The isotropic strain at which BeTe (zinc blende) reaches a target shortest interatomic distance

This section records a search for the isotropic strain that brings the shortest interatomic distance of BeTe (zinc blende) to 2.450 Å, with a tolerance of 0.005 Å. All runs use PBEsol in the unnamed code. Calculations are available only at the following settings: -3, -2.5, -2, -1, 0, +0.5, +1, +2, +2.5 and +3 %.

The first run, at −3 %, gives 2.354 Å. As the result to date is too low, and because stretching the lattice lengthens the bonds, the search moves to −1 %. This gives 2.402 Å. A linear estimate based on the last two runs gives about +1.00 %. Taking the nearest available setting, +1 %, the result is 2.451 Å. This is within the tolerance, and the search ends after three runs.